Problem: at which strain along [110] under uniaxial stress does the volume per atom of KCoF3 (P4/mmm) reach 12.960 Å³, to within 0.005 Å³? We answer this with PBEsol calculations in Quantum ESPRESSO 7.5. Keep in mind that calculations are available only at -0.8, 0, +0.8 and +1.6 %, so the answer has to be one of these settings.

Starting at 0 %, we find 12.996 Å³.

So far the result is too high. Recall that stretching a crystal usually gives it more volume. Following that, we try -0.8 % next and obtain 12.960 Å³.

This meets the target of 12.960 Å³ within the tolerance, so no further runs are needed.